# A target band gap among crystals of space group R3m

One candidate at a time, the band gap of 11 crystals of space group R3m is calculated with PBE+D2 in Quantum ESPRESSO 7.5 until one comes to 0.8 eV within 0.1 eV. Structures come from an earlier relaxation with PBEsol. Each candidate's mean atomic mass is known in advance:

| candidate | mean atomic mass (u) |
|---|---|
| ZnS | 48.7 |
| InAlN2 | 42.5 |
| Ni2CuRu | 70.5 |
| AlBN2 | 16.5 |
| Ga2AsN | 57.1 |
| Ga2PN | 46.1 |
| Al2CS | 24.5 |
| In4As3P | 89.4 |
| Cd2Sn2C3 | 71.2 |
| Al8C4S3O | 23.5 |
| Al2SbP | 51.7 |

Earlier results suggest that, within crystals of space group R3m, the band gap is mostly smaller where the mean atomic mass is higher. This informs the next choice.

Candidate one is Ga2PN: 0.0 eV.

The result falls short, so a lower mean atomic mass is tried: Al2CS, at 24.5 u, gives 0.9 eV.

The result is close enough to the target, and the search among crystals stops here.